### A target density among crystals that contain gold

The task was to identify, among 13 crystals that contain gold, a crystal with a density of 19.3 g/cm³ ± 0.4 g/cm³. I calculated candidates one by one using r2SCAN in the unnamed code.

The candidates and their known mean atomic mass are as follows.

```
candidate,structure,mean atomic mass (u)
InAu2Sn,P-6m2,157
AuP2,P2_1/c,86
AuPd,P4/mmm,152
InAu,NiAs type,156
AuRh,P4/mmm,150
Ti3Au,Pm-3n,85
Au3Pt,Cu3Au type,196
Au2Pd,I4/mmm,167
InAu2Sn,P-3m1,157
TaAu,P4/mmm,189
AlInAu6,P4/mmm,165
AgAu2,I4/mmm,167
AuPd,R-3m,152
```

To choose among the candidates, I rely on earlier results for crystals that contain gold, which show that those with a higher mean atomic mass mostly have a higher density. My first calculation was for AuP2. It gave 7.5 g/cm³. To bring the value up, I picked TaAu, with a higher mean atomic mass (189 u), and got 18.1 g/cm³. Since the value falls short of the target, I took Au3Pt, whose mean atomic mass is higher at 196 u. The result was 19.3 g/cm³. With this result inside the tolerance, I have found the crystal, after three runs.